### Which biaxial strain in the (111) plane gives the target maximum zone-centre phonon frequency without LO shift in Si (diamond)

Aim: find the biaxial strain in the (111) plane at which Si (diamond) has a maximum zone-centre phonon frequency without LO shift of 519.19 cm⁻¹, within 2.00 cm⁻¹. Method: PBE, run in CP2K 2026.2. The choice is restricted to -2.4, -1.2, 0, +1.2 and +2.4 %.

The first run, at 0 %, gives 509.19 cm⁻¹. This falls short, but a single run gives no direction. A second run, at -2.4 %, gives 530.80 cm⁻¹. A straight line through the last two runs reaches the target at about -1.1 %. The nearest available setting, -1.2 %, gives 520.42 cm⁻¹. This is close enough, and the search ends.

Table of runs, in order of calculation.

| strain (%) | max. phonon at Γ, no LO shift (cm⁻¹) |
|---|---|
| 0 | 509.19 |
| -2.4 | 530.80 |
| -1.2 | 520.42 |